The aim was to find, among 15 films with (10-10) faces, a crystal whose surface energy is 3.1 J/m² to within 0.1 J/m². Each candidate was calculated separately using PET-OMAD-S in UPET.

Earlier calculations provide the mean nearest-neighbour distance for every candidate, as shown in the following table.

| candidate | crystal structure | film | mean nearest-neighbour distance (Å) |
|---|---|---|---|
| Zr2VN3(10-10) | P-3m1 | 10.9 Å | 2.07 |
| TiNbC2(10-10) | R-3m | 3.6 Å | 2.05 |
| MoB2(10-10) | P6_3/mmc | 7.6 Å | 1.89 |
| BP(10-10) | wurtzite | 13.8 Å | 1.92 |
| MgZrN2(10-10) | R-3m | 3.7 Å | 2.02 |
| ZnSe(10-10) | wurtzite | 3.5 Å | 2.36 |
| CuAu5Sn6(10-10) | P-3m1 | 11.2 Å | 2.73 |
| TiMoN2(10-10) | P-3m1 | 9.9 Å | 2.08 |
| PdIr5(10-10) | P-3m1 | 4.7 Å | 2.56 |
| GaIn5N6(10-10) | P31m | 5.2 Å | 2.03 |
| TiTaC2(10-10) | R-3m | 4.5 Å | 2.04 |
| AlIn2P3(10-10) | P-3m1 | 13.2 Å | 2.52 |
| HgTe(10-10) | P3_121 | 10.4 Å | 2.74 |
| LiBr(10-10) | wurtzite | 7.2 Å | 2.43 |
| Al3Pt2(10-10) | P-3m1 | 3.6 Å | 2.45 |

Earlier results for films with (10-10) faces show that those with a larger mean nearest-neighbour distance mostly have a lower surface energy, and this is used to guide the choice of candidates.

Starting with TiMoN2(10-10), the result is 1.8 J/m². The value is too low. Moving to a smaller mean nearest-neighbour distance, the next candidate was MoB2(10-10), with 1.89 Å, and it gave 3.1 J/m². With this result, the crystal sought has been found, after two runs.